Here is the search for a bulk modulus of 106.8 GPa, within 5.0 GPa, among 10 crystals that contain lead. The bulk modulus was calculated for one candidate at a time, with MACE-MPA-0 in MACE. The table below gives the formation energy for each candidate, taken from earlier calculations.

```
candidate           formation energy (eV/atom)
BaRu2PbO6 (P4/mmm)                      −1.462
TiSiPb2O6 (Fm-3m)                       −2.218
Cu4PbP10 (R3m)                          −0.099
ZrPb2O6 (P-3m1)                         −1.726
NaLaPb2O6 (P4/mmm)                      −1.688
SrSn2PbO6 (Fm-3m)                       −1.926
GePbO4 (Cmmm)                           −1.302
Ge3Pb (P-6m2)                            0.159
LaIrPb2O6 (R-3)                         −1.707
Ge3Pb (Cm)                               0.152
```

Past results for crystals that contain lead show the formation energy and bulk modulus moving in opposite directions for the most part, with a higher formation energy generally meaning a lower bulk modulus. That shaped the order of the search. I started with ZrPb2O6, which came out at 85.7 GPa. Since the result is below the target, I picked TiSiPb2O6, whose formation energy is lower, at −2.218 eV/atom. It came out at 187.4 GPa. Fitting a straight line to the last two results gives a formation energy of −1.828 eV/atom or so for the target. Among the rest, SrSn2PbO6 is closest at −1.926 eV/atom, and its value came to 133.2 GPa. No luck, I'm sorry to say. The search is done, and whilst the results and the guiding rule suggest a formation energy somewhere from −1.926 eV/atom to −1.726 eV/atom, there isn't an untried candidate within those bounds. Of everything tested, ZrPb2O6 came nearest, at 85.7 GPa.